The maximum zone-centre phonon frequency without LO shift of Si2Ge (Imma) should come to 516 cm⁻¹, within 2 cm⁻¹. The question is which pressure achieves this. Runs with LDA in CP2K 2026.2 are used to find out. Only 0, 1.5, 3, 4.5 and 6 GPa can be used. Other settings are not available for runs.

The search starts at 0 GPa. The result is 506 cm⁻¹. Run one sat at the edge of the available settings. It came out too low. The remaining candidates all lie on one side. Next is 3 GPa. Its value is 523 cm⁻¹.

The last two runs define a straight line. It meets the target near 1.8 GPa. The run is made at 1.5 GPa, the nearest setting, and gives 515 cm⁻¹. The result meets the target of 516 cm⁻¹ within the tolerance. The search stops after three runs.

The following table gathers every run from the text. Each appears in the order it was made.

| pressure (GPa) | max. phonon at Γ, no LO shift (cm⁻¹) |
|---|---|
| 0 | 506 |
| 3 | 523 |
| 1.5 | 515 |